# Finding the share of Al replaced by Ga for a target density in ScAl2 (cubic Laves)

This search concerns ScAl2 (cubic Laves) and its density. The target is 3.872 g/cm³, with a tolerance of 0.100 g/cm³. The setting to vary is the share of Al replaced by Ga, and the runs use PBEsol in VASP 6.6.1. The only settings that can be computed are 0, 25, 50, 75 and 100 %.

The first setting tried is 50 %. The calculation gives 4.553 g/cm³.
This value is too high. One run does not show which way to go. A second run is therefore made at 25 %. It gives 3.811 g/cm³.
That meets the target of 3.872 g/cm³. No further runs are needed.